We look for the biaxial strain in the (110) plane at which Cd2TeSe (P-4m2) has a density of 5.688 g/cm³, within 0.007 g/cm³, using r2SCAN in VASP 6.6.1. Only the settings -3.6, -2.4, -1.2 and 0 % are available for runs.

The first run, at 0 %, gives 5.599 g/cm³. Because stretching a crystal usually lowers its density, a value that is too low calls for -1.2 % next. This run gives 5.643 g/cm³.

A straight line through the last two runs reaches the target at about -2.4 %. The nearest available setting is -2.4 %, which gives 5.692 g/cm³. That is close enough to the target of 5.688 g/cm³, and the search stops.

The following table gives each of these runs in turn, from first to last.

\begin{tabular}{lr}
\hline
strain (\%) & density (g/cm³) \\
\hline
0 & 5.599 \\
-1.2 & 5.643 \\
-2.4 & 5.692 \\
\hline
\end{tabular}